**Tuning the band gap of CaCO3 (Ama2) through the pressure**

Here is our question. At which pressure does the band gap of CaCO3 (Ama2) reach 4.27 eV, within 0.02 eV? We answer it with PBE calculations in VASP 6.6.1. Only the following settings can be chosen for a run: 0, 2.5, 5 and 10 GPa.

First we try 0 GPa. We obtain 4.59 eV. The first run sat at one end of the range of settings, and its result came out too high. That leaves settings on one side only. The next run, at 5 GPa, gives 4.41 eV.

Draw a straight line through the last two runs. It reaches the target at about 8.9 GPa. The nearest available setting is 10 GPa, which gives 4.26 eV. The result is close enough to the target of 4.27 eV. We can stop the search now.